Control of the volume per atom of NbInSe2S2 (Pm) by strain along [001] under uniaxial stress

Calculations with PBE+D3(BJ) in the unnamed plane-wave code were used to find the strain along [001] under uniaxial stress at which NbInSe2S2 (Pm) has a volume per atom of 23.08 Å³, within 0.02 Å³. The calculations are limited to -0.75, 0, +0.75 and +1.5 %.

The initial run at 0 % resulted in 22.94 Å³. So far the result is too low. It is known that stretching a crystal usually gives it more volume. The search therefore moves to +0.75 %. There the value is 23.08 Å³. This meets the tolerance. In total, the search required two runs.